To find the strain along [11-20] under uniaxial stress that brings the uniaxial stress of Al2Ga4As3P3 (P3m1) to 1.107 GPa (tolerance 0.100 GPa), we ran a series of PET-OMat-S+D3(BJ) calculations in UPET. Only the settings -1, -0.5, +0.5 and +1 % are accessible in the present set of runs.

At +0.5 %, the initial calculation yields 0.533 GPa. At this stage the result was too low. It is known that more stretching needs more tensile stress, so +1 % was chosen next, giving 1.077 GPa. The result agrees with the target of 1.107 GPa within the tolerance, so the search stopped here.